### Selection of films that contain aluminium by electron affinity

Calculations with r2SCAN in VASP 6.6.1 are used to search 15 films that contain aluminium for an electron affinity of 4.214 eV, within 0.060 eV. One candidate is calculated at a time.

For each candidate, the band gap is already known from previous calculations and is listed below.

| candidate | crystal structure | film | band gap (eV) |
|---|---|---|---|
| AlGa4As5(11-20) | R3m | 4.0 Å | 1.98 |
| AlGaIn4As6(010) | Cm | 18.9 Å | 0.90 |
| Al2BAsP2(100) | I-4m2 | 3.6 Å | 1.93 |
| AlGaInAs3(11-20) | P3m1 | 4.1 Å | 2.05 |
| LaScAl2O6(100) | Imm2 | 8.0 Å | 3.66 |
| Al2SbP(11-20) | R3m | 4.1 Å | 2.16 |
| ZnAlSbTe(11-20) | R3m | 4.3 Å | 2.12 |
| AlSb(110) | zinc blende | 17.6 Å | 0.95 |
| AlGaIn2Sb4(010) | Cm | 4.5 Å | 1.38 |
| ScAlIn2N4(010) | Cm | 6.8 Å | 1.68 |
| AlInP2(100) | P-4m2 | 14.0 Å | 1.29 |
| AlN(10-10) | wurtzite | 8.1 Å | 3.08 |
| Al3GaBiAs3(11-20) | R3m | 4.1 Å | 1.94 |
| Al2GaAs2P(010) | Imm2 | 11.9 Å | 1.43 |
| AlB2N3(010) | Cc | 12.1 Å | 3.03 |

Earlier results for films that contain aluminium show that those with a larger band gap mostly have a smaller electron affinity. This guides the choice of the next candidate.

Starting with AlSb(110), the calculation yields an electron affinity of 4.121 eV. Since the result falls short of the target, the next candidate should have a smaller band gap. This is AlGaIn4As6(010) (0.90 eV), which gives 4.177 eV. This crystal meets the target of 4.214 eV within the tolerance and is the one sought.